At what biaxial strain in the (010) plane is the volume per atom of Al2CuIr (Cmme) equal to 13.02 Å³, within 0.03 Å³? We settle this with PET-OMAD-S calculations in UPET 0.3.1. Only the settings -1.2, 0, +1.2 and +2.4 % can actually be computed here.

At +1.2 %, the first result is 13.44 Å³. So far the result is too high. We know that stretching a crystal usually gives it more volume. That points us to -1.2 %, and this run gives 13.01 Å³. So -1.2 % does it, with 13.01 Å³. That took two runs.